This record asks which of 11 crystals of three elements has a mean nearest-neighbour distance of 1.9222 Å, to within 0.0300 Å. The mean nearest-neighbour distance is calculated for one candidate at a time with PBE in VASP 6.6.1.

The table below gives the known mean atomic mass for every candidate.

| candidate | structure | mean atomic mass (u) |
|---|---|---|
| HfGe5N8 | Pm | 47 |
| Al3Cu3Rh2 | P-6m2 | 60 |
| Cd5Te3Se2 | I-4m2 | 110 |
| SrAl3Ga | Cmmm | 48 |
| Ni3TeO6 | R3 | 40 |
| VRuO4 | P-42_1m | 36 |
| TiAl2Rh | R-3m | 51 |
| ScAl5N6 | P31m | 22 |
| InPt6As | P4/mmm | 170 |
| Ta3Si4Ge2 | C222 | 89 |
| HfNiSi2 | P4/mmm | 73 |

For crystals of three elements, earlier results link a higher mean atomic mass to a larger mean nearest-neighbour distance in most cases, so candidates were chosen with this in mind.

TiAl2Rh is calculated first and gives 2.6524 Å. The value is above the target, so ScAl5N6 is chosen for its lower mean atomic mass of 22 u. Its result is 1.9135 Å. This crystal meets the target within the tolerance, and the search finished after two runs.